At which thickness of a film with (100) faces does the net spin moment per atom of Fe2CoNi (Imm2) reach 2.13 μB, within 0.01 μB? Calculations with PBE in the unnamed code answer this. A run can be set up at 3.7, 4.9, 6.2 and 7.4 Å, but not at any other setting.

The search starts at 6.2 Å. The result is 2.00 μB. The value lies below the target. Since the direction is not yet known, a second run follows at 4.9 Å. It gives 2.02 μB. The target is still ahead in the same direction. The next run is at 3.7 Å. It gives 2.14 μB. That meets the target within the tolerance, so the search finishes with three runs.